Determination of the strain along [0001] under uniaxial stress at which Ta2Nb2SiC3 (R3m) attains a specified mean nearest-neighbour distance

A value of the strain along [0001] under uniaxial stress is sought for which Ta2Nb2SiC3 (R3m) has a mean nearest-neighbour distance of 2.2450 Å, within 0.0005 Å. The mean nearest-neighbour distance is calculated with LDA using VASP 6.6.1. The available settings are restricted to -1.5, -0.75, 0, +0.75 and +1.5 %.

The initial run is carried out at 0 % and gives 2.2439 Å.

The current value being too low, the next setting is taken on the side indicated by the fact that stretching a crystal usually moves its atoms apart. At +0.75 %, 2.2464 Å is found.

No available setting gives a result within the tolerance. The target of 2.2450 Å lies between the results for 0 % and +0.75 %, which are neighbouring settings, but neither result is close enough. The closest is obtained at 0 %, with 2.2439 Å. A straight line between the two results reaches the target at about +0.33 %.